# The biaxial strain in the (0001) plane required for a chosen in-plane stress in CsLi3S2 (P-3m1)

The problem is to find the biaxial strain in the (0001) plane at which the in-plane stress of CsLi3S2 (P-3m1) reaches −0.096 GPa, within 0.030 GPa. Calculations with PET-OMAD-S in UPET 0.3.1 are used to answer it. The search is restricted to the settings at which runs can be performed, namely -2, -1, +1 and +2 %.

The calculation at +2 %, our starting point, gives 0.273 GPa. Because more stretching needs more tensile stress, a result that is too high tells us on which side of the current setting to look. The next run uses +1 % and yields 0.147 GPa. From a linear estimate based on the last two runs, the target should be reached at about −0.9 %. The run at −1 %, the nearest possible setting, gives −0.103 GPa. This agrees with the target within the tolerance, and the search concludes.

All of the runs described so far are summarised below in the order of their execution.

```
strain (%)  in-plane stress (GPa)
2                           0.273
1                           0.147
−1                         −0.103
```